Calculations with PBEsol, performed in VASP, are used to determine the biaxial strain in the (0001) plane at which the volume per atom of AlInAs2 (R3m) equals 25.067 Å³ to within 0.060 Å³. Calculations are available only at the following settings: -1.6, -0.8, 0, +0.8 and +1.6 %.

The search begins at -1.6 %, where the result is 24.912 Å³. So far the value is too low. It is known that stretching a crystal usually gives it more volume. The search therefore moves to -0.8 %, and the result is 25.200 Å³. The settings -1.6 % and -0.8 % are neighbours, and the target of 25.067 Å³ lies between their results, but neither result is within the tolerance. The closer of the two is -0.8 %, with 25.200 Å³. A linear interpolation between them reaches the target at about -1.17 %.